My aim was to find the share of P replaced by C for which the Debye temperature of MoP (WC type) comes to 691 K with an accuracy of 10 K. I did this with PBEsol in VASP. My calculations are limited to the settings 0, 33.3, 66.7 and 100 %.

My first run, at 0 %, gave 603 K. I began with the extreme setting, but the value it gave was too low. All remaining settings lay on one side of it. With 33.3 % I obtained 607 K. That step was in the right direction, though not large enough, so I kept going to 66.7 %. There I got 696 K. The result is within the tolerance, which ended the search after three runs. Between the runs, the value should pass exactly 691 K at about 64.8 %, according to an interpolation.